## Screening of crystals of space group P2/m for a target band gap

It is to be found which of 14 crystals of space group P2/m reaches a band gap of 1.182 eV to within 0.200 eV. For this, r2SCAN calculations in GPAW are run on one candidate at a time. All calculations were performed on structures previously relaxed with PBE+D3(BJ). The following table gives the mean atomic mass, already known, for each candidate.

```
candidate   mean atomic mass (u)
ZnCdCl4                    53.27
HfTaSe4                   112.55
PtSnS4                     73.67
W2Se3S                    106.11
CaZnCl4                    41.21
MgZnCl4                    38.58
TiPtSe2S2                  77.50
ZrTiSn2Se8                 84.02
ZrHfS4                     66.33
ZrHf3S8                    73.60
ZrTiSn2Te8                116.44
ZrTiSn2S8                  52.75
HfSnSe4                   102.18
ZrTiSe4                    75.83
```

The selection is guided by a trend seen in earlier results for crystals of space group P2/m: where the mean atomic mass is higher, the band gap is mostly smaller. A first calculation was made for ZnCdCl4, giving 4.335 eV. Since the result was too high, HfSnSe4 was chosen next for its higher mean atomic mass of 102.18 u. A value of 0.000 eV was obtained. The linear estimate based on the last two results is a mean atomic mass of about 88.84 u. Since ZrTiSn2Se8, with 84.02 u, comes nearest among the remaining candidates, it was chosen, and 0.000 eV was found. To bring the result up, a candidate with a lower mean atomic mass is needed. The next calculation is for ZrHf3S8, with a mean atomic mass of 73.60 u, and gives 1.065 eV. This crystal is therefore taken to be the one sought, and the search is concluded after four runs.